Which of these 8 crystals of space group Pm that contain sulfur has a band gap of 0.605 eV, give or take 0.020 eV? We go through them one by one, computing the band gap with LDA in PySCF. The starting point is a set of structures relaxed with rev-vdW-DF2, a different method from the one behind these results. For every candidate the mean atomic mass is already known, and here it is:

```
candidate   mean atomic mass (u)
Mo4Se7S                    80.72
SnPbSeS                   109.24
GeSnSeS                    75.59
BiSb3Se5S                 100.12
WTeS                      114.50
Pt4Te3Se4S                125.92
Sn4Se3S                    92.98
Ge3SnTe2S2                 81.99
```

Among earlier results for crystals of space group Pm that contain sulfur, those with a higher mean atomic mass mostly have a smaller band gap, so that is what guides the choice here. Our first pick is BiSb3Se5S. It comes out at 0.204 eV. We're below the target, so we pick Mo4Se7S, whose mean atomic mass of 80.72 u is lower. That gives 0.782 eV. Following a straight line through the last two results lands at a mean atomic mass near 86.66 u. Ge3SnTe2S2, at 81.99 u, is the nearest remaining match, and it gives 0.461 eV. So here is where the search ends up. Going by the results so far and the rule we used to steer it, the crystal we want should have its mean atomic mass somewhere between 80.72 u and 81.99 u, but none of the untried candidates falls in that window. After three runs, the closest we got was the value of Ge3SnTe2S2, at 0.461 eV.